Selection among films that contain oxygen by ionisation energy

The task is to find which of 11 films that contain oxygen has an ionisation energy of 3.17 eV, within 0.20 eV. The ionisation energy is calculated for one candidate at a time with PBE in Quantum ESPRESSO.

The band gap of each candidate is known from earlier calculations and is listed below.

```
candidate        crystal structure    film  band gap (eV)
HfO2(001)                   P2_1/c  10.5 Å           4.39
AlInHgO4(11-20)                R3m   8.4 Å           1.17
HfSnO4(001)                 P2_1/c   8.1 Å           2.19
Ba2PbO4(001)                I4/mmm  13.4 Å           1.43
ZrHfO4(001)                 P2_1/c  10.8 Å           3.56
Zn3SO2(110)                 Cmc2_1  10.4 Å           1.69
SiO2(100)                     P2_1   4.4 Å           5.36
Na2LiCo3O6(100)               C2/m   6.3 Å           0.40
ZrSO(100)                   P4/nmm  19.9 Å           1.10
SrHfCO(11-20)                  R3m   5.2 Å           0.38
Zr2SiSnO8(100)               I-4m2   3.4 Å           2.32
```

Among films that contain oxygen, a larger band gap has in earlier results mostly gone with a higher ionisation energy, and the choice is made accordingly.

1. For the first candidate, SiO2(100), the ionisation energy comes out as 8.36 eV.
2. This is above the target, so a crystal with a smaller band gap is taken next: SrHfCO(11-20), with a band gap of 0.38 eV. It gives 2.87 eV.
3. Joining the two latest results by a straight line gives a band gap of roughly 0.65 eV for the target. Among those left, Na2LiCo3O6(100), with 0.40 eV, lies nearest. Its result is 3.08 eV.

This meets the target: Na2LiCo3O6(100) gives 3.08 eV, after three runs.